**Biaxial strain in its plane needed for a given ionisation energy in Hf3SeS5 (single layer)**

Goal: find the biaxial strain in its plane at which the ionisation energy of Hf3SeS5 (single layer) reaches 6.12 eV, within 0.01 eV. Calculations with PBEsol in GPAW. The available settings are -0.75, 0, +0.75 and +1.5 %, and no others can be run.

First run at +0.75 % gives 6.19 eV. The value is above target. To find the direction, a second run at 0 % gives 6.13 eV. This is within tolerance of the target, so the search ends.